Which biaxial strain in the (111) plane gives CdTe (rock salt) an in-plane stress of 0.5 GPa within 0.1 GPa? Calculations with vdW-DF3-opt2 in Quantum ESPRESSO answer this. Only -1.5, -0.75, +0.75 and +1.5 % can be used as settings for the runs.

Starting from -1.5 % gives -1.1 GPa.

Because more stretching needs more tensile stress, a value that is too low points to +0.75 % as the next setting. That run gives 0.5 GPa.

This meets the target within the tolerance, which ends the search.